At which biaxial strain in the (010) plane does the mean nearest-neighbour distance of Zn2Sn2AsP3 (C2) reach 2.436 Å, within 0.001 Å? I answer this with PET-MAD-S 1.6 calculations in UPET 0.3.1. The available settings are -1, 0, +1 and +2 %, and I have no runs between them.

I start at 0 %, which gives 2.426 Å. So far the result is too low, and stretching a crystal usually moves its atoms apart. I therefore tried +1 % next and got 2.436 Å. This falls within the tolerance, so I ended the search.